# Screening of films with (100) faces that contain hydrogen for a given ionisation energy

Objective: an ionisation energy of 4.65 eV ± 0.07 eV among 9 films with (100) faces that contain hydrogen. Method: PBEsol in VASP, one candidate per run. For each candidate, the band gap from earlier calculations is as follows.

| candidate | crystal structure | film | band gap (eV) |
|---|---|---|---|
| K2PtH4(100) | I4/mmm | 14.2 Å | 2.45 |
| Mg3H2Br2Cl2(100) | – | 7 Å, Br at the surface | 4.17 |
| K2HBrO(100) | P2_1/m | 19.0 Å | 3.40 |
| PbHBrO(100) | Pnma | 3.6 Å | 2.59 |
| BaCaH2Cl2(100) | – | 9 Å, Ca at the surface | 3.76 |
| Mg3H2I2Cl2(100) | – | 7 Å, I at the surface | 2.48 |
| KNa2H3S3(100) | – | 11 Å, K at the surface | 2.96 |
| Cs3H3Br2F4(100) | – | 9 Å, Br at the surface | 4.03 |
| BaSrH2Cl2(100) | – | 9 Å, Sr at the surface | 3.85 |

For films with (100) faces that contain hydrogen, earlier results link a larger band gap to a mostly higher ionisation energy. The next candidate is chosen on that basis. First candidate: KNa2H3S3(100). Calculated ionisation energy: 4.06 eV. This is too low, so a crystal with a larger band gap is next: BaCaH2Cl2(100), with 3.76 eV. It gives 5.92 eV. Fitting a straight line to the last two results gives a band gap near 3.21 eV. K2HBrO(100), with 3.40 eV, is closest among those left and returns 4.47 eV. Status after three runs: no crystal found. The results and the search rule place the band gap of the wanted crystal between 3.40 eV and 3.76 eV, and no remaining candidate has a band gap there. Closest so far: K2HBrO(100), with 4.47 eV.